### Search over pressure for a chosen lattice parameter c in La2AlFeO6 (P4/mmm)

The question is which pressure gives La2AlFeO6 (P4/mmm) a lattice parameter c of 7.7102 Å, within 0.0040 Å. It is answered by calculations with MACE-MPA-0, carried out in MACE. Calculations are available only at the following settings: 0, 1.5, 3, 4.5 and 6 GPa.

The first run, at 0 GPa, gives 7.7537 Å.

It is known that pressure usually shortens the lattice parameters. With the current value too high, the next run therefore uses 1.5 GPa and returns 7.7322 Å.

A linear estimate based on the last two runs gives about 3.0 GPa. Taking the nearest available setting, 3 GPa, the result is 7.7117 Å.

The result agrees with the target of 7.7102 Å within the tolerance, so the search stops here.